**Matching a target band gap within crystals that contain bromine**

Goal: among 13 crystals that contain bromine, one with a band gap of 6.167 eV, within 0.200 eV. Candidates run one by one with HSE06 in Quantum ESPRESSO. All structures had been relaxed with PBEsol before these calculations. Mean atomic mass is known for all candidates and listed here:

```
candidate         mean atomic mass (u)
K2PdBr3Cl (Amm2)                  65.7
Sr2H2BrCl (P4mm)                  48.8
ScBr2Cl (Pm)                      60.1
AgBr (rock salt)                  93.9
CsRbSI3Br3 (R3m)                  96.8
LaScBr4Cl2 (Pm)                   71.8
K2BrCl (P4/mmm)                   48.4
K2BrCl (C2/m)                     48.4
LiBr (wurtzite)                   43.4
K4BrCl3 (Pm-3m)                   42.8
LaBr3 (P6_3/m)                    94.7
KBr (rock salt)                   59.5
LaBr2Cl (Pm)                      83.5
```

Among crystals that contain bromine, a higher mean atomic mass has mostly gone with a smaller band gap in earlier results. The choice follows this.

1. First candidate: Sr2H2BrCl, band gap 4.973 eV.
2. The result is too low, so K4BrCl3 follows, its mean atomic mass lower at 42.8 u. Result 6.156 eV.

This crystal lies within tolerance of the target, and the search is complete.